We ask at which pressure the lattice parameter a of ZrHf2O6 (P-3m1) reaches 3.5406 Å, within 0.0020 Å, and answer this with PBEsol calculations in VASP. It should be kept in mind that the calculations were restricted to 0, 2.5, 5 and 10 GPa.

We begin at 0 GPa, where the calculation yields 3.5607 Å. The current value is too high, and the physics offers a clear guide here: pressure usually shortens the lattice parameters. Following this, the search turns to 5 GPa, where the value is 3.5393 Å. That result is close enough to the target, so no further runs are needed. In total the search took two runs.